## Target ionisation energy among films with (11-20) faces

Among 11 films with (11-20) faces, one with an ionisation energy of 5.78 eV ± 0.07 eV is to be found. AM05 calculations in SIESTA 5.4.2 are made for one candidate at a time. Prior to these calculations, the structures were relaxed with PBEsol.

The band gap of each candidate, known from earlier calculations, is listed in the table below.

| candidate | crystal structure | film | band gap (eV) |
|---|---|---|---|
| ZnCdSe2(11-20) | R3m | 4.1 Å | 2.49 |
| AlWN2(11-20) | P3m1 | 5.9 Å | 0.34 |
| Si3Ge2C(11-20) | P3m1 | 3.6 Å | 0.53 |
| Li2TaNbO6(11-20) | R-3 | 7.7 Å | 2.69 |
| ZnHgS2(11-20) | P3m1 | 5.9 Å | 2.17 |
| ScInN2(11-20) | P3m1 | 3.5 Å | 1.79 |
| Cd2Hg2Te3Se(11-20) | P3m1 | 4.5 Å | 2.15 |
| SnGeSiC(11-20) | P3m1 | 3.7 Å | 0.75 |
| Ga3AlN4(11-20) | P3m1 | 6.3 Å | 2.16 |
| AlGa2In2As5(11-20) | R3m | 8.3 Å | 1.15 |
| Al2GaIn2As5(11-20) | R3m | 8.3 Å | 1.16 |

Previous calculations on films with (11-20) faces mostly show a higher ionisation energy for those with a larger band gap. The search was guided accordingly.

1. ZnHgS2(11-20) is calculated first, and its ionisation energy comes out as 5.94 eV.
2. The result is above the target. Cd2Hg2Te3Se(11-20), whose band gap is smaller (2.15 eV), is calculated next, and 5.38 eV is obtained.
3. The result is below the target. Ga3AlN4(11-20), whose band gap is larger (2.16 eV), is calculated next, and 5.78 eV is obtained.

The search is complete at this point. The crystal sought is this one, found after three runs.